Goal: a density of states near the Fermi level of 0.19 states/eV per atom, within 0.01 states/eV per atom. Candidates: 10 crystals that contain oxygen. Method: r2SCAN+D3(BJ) in VASP, one candidate per run. These calculations start from structures relaxed with PBE+D3(BJ).

For every candidate, we already know the mean atomic mass:

| candidate | mean atomic mass (u) |
|---|---|
| In2CdSnO6 (P-6m2) | 55.7 |
| CuSnO2 (P4/nmm) | 53.6 |
| LiO8 (C2/m) | 15.0 |
| ZnCu3O4 (P4mm) | 40.0 |
| CuSn3O4 (P4mm) | 60.5 |
| AlAgSeO (Pmm2) | 57.5 |
| Li2Ag4O3 (P-3m1) | 54.8 |
| Ga2CdPbO6 (P-3m1) | 55.5 |
| InAgSeO (Pmm2) | 79.4 |
| ZnCuSn2O4 (P4mm) | 53.8 |

For crystals that contain oxygen, a higher mean atomic mass mostly means a lower density of states near the Fermi level. We use this to choose the next candidate.

For ZnCu3O4, the first candidate, the density of states near the Fermi level is 0.35 states/eV per atom. Too high. We move to a higher mean atomic mass and pick CuSn3O4, whose mean atomic mass is 60.5 u. This gives 0.20 states/eV per atom. This crystal meets the target of 0.19 states/eV per atom. The search ends after two runs.